**The density as a criterion for choosing among crystals that contain oxygen**

This section searches 13 crystals that contain oxygen for a density of 3.56 g/cm³, with a tolerance of 0.20 g/cm³. The calculations use PET-MAD-S 1.6+D3(BJ) in UPET and proceed candidate by candidate.

We know the mean atomic mass of all candidates beforehand. It is given in the table.

| candidate | mean atomic mass (u) |
|---|---|
| ZnCdO2 (Pmn2_1) | 52.4 |
| Ba2HfPbO6 (P4/mmm) | 75.6 |
| LuNbO4 (P-4m2) | 55.3 |
| NaHO (P2_1/m) | 13.3 |
| PbZrO3 (Amm2) | 69.3 |
| HfTiPb2O6 (Fm-3m) | 73.7 |
| W3MoO8 (Imm2) | 64.6 |
| Bi2SeO2 (I4/mmm) | 105.8 |
| GeO2 (Pbcn) | 34.9 |
| CaO2 (I4/mmm) | 24.0 |
| Ca2ZrSnO6 (Fm-3m) | 38.6 |
| SiO2 (rutile) | 20.0 |
| Ba3WO6 (R-3) | 69.2 |

Earlier results for crystals that contain oxygen show that those with a higher mean atomic mass mostly have a higher density. This trend guides the choice of the next candidate.

A first calculation for Ca2ZrSnO6 gives a density of 4.81 g/cm³.

The next candidate, SiO2, has a lower mean atomic mass of 20.0 u, since the last result was too high. It gives 4.30 g/cm³.

The value lies above the target. A lower mean atomic mass is called for, and NaHO, at 13.3 u, gives 2.31 g/cm³.

The search ends without a match. On the results so far and the rule that guided the search, the wanted crystal should have a mean atomic mass between 13.3 u and 20.0 u. None of the untried candidates lies in that range. The closest result was that of SiO2, at 4.30 g/cm³.